We have 14 films with (111) faces. We want one whose surface energy is 1.89 J/m², give or take 0.08 J/m². The surface energy comes from PBEsol calculations in VASP, one crystal after another.

We already know the mean nearest-neighbour distance of every candidate from earlier calculations. Here they are.

```
candidate,crystal structure,film,mean nearest-neighbour distance (Å)
Pd(111),fcc,4.5 Å,2.7388
Al3Rh(111),Cu3Au type,11.1 Å,2.6251
Ni3Si(111),Cu3Au type,6.0 Å,2.4238
Au(111),bcc,9.4 Å,2.7135
LaTl3(111),Cu3Au type,5.5 Å,3.1166
PtSn2(111),fluorite,11.2 Å,2.7506
Fe3Ni(111),Cu3Au type,8.0 Å,2.4521
VPt3(111),Cu3Au type,4.5 Å,2.5243
Fe(111),fcc,3.9 Å,2.2916
LuPd3(111),Cu3Au type,6.9 Å,2.8000
CoSi2(111),fluorite,15.4 Å,2.2888
Ru2P(111),antifluorite,12.7 Å,2.3605
TaRu3(111),Cu3Au type,8.9 Å,2.6211
Be2B(111),antifluorite,10.6 Å,1.9421
```

Earlier results for films with (111) faces give a useful rule. A larger mean nearest-neighbour distance mostly comes with a lower surface energy. So the mean nearest-neighbour distance guides the choice.

1. The search begins with Ru2P(111), which gives 2.08 J/m².
2. This is too high. So the next crystal should have a larger mean nearest-neighbour distance. We take Ni3Si(111), with mean nearest-neighbour distance 2.4238 Å. It gives 2.20 J/m².
3. For Ni3Si(111), the value moved the wrong way. The mean nearest-neighbour distance alone does not decide the result. We continue. Since the result is too high, we choose a crystal with a larger mean nearest-neighbour distance. This is VPt3(111), at 2.5243 Å. Its result is 1.90 J/m².

This crystal meets the target of 1.89 J/m². The search ends after three runs.